**Share of Ca replaced by Mg needed to reach a target lattice parameter c in Ca3N2 (R-3c)**

At which share of Ca replaced by Mg does the lattice parameter c of Ca3N2 (R-3c) reach 15.525 Å, within 0.100 Å? This is answered here by calculations with r2SCAN in the unnamed code. The data set covers the settings 0, 33.3, 50, 83.3 and 100 % and no others.

The first run, at 0 %, gives 16.511 Å. The search began at one boundary of the settings, where the value proved too high. Moving to the only side left, it tries 50 % and finds 15.525 Å. That result is close enough to the target of 15.525 Å, and no further runs are needed.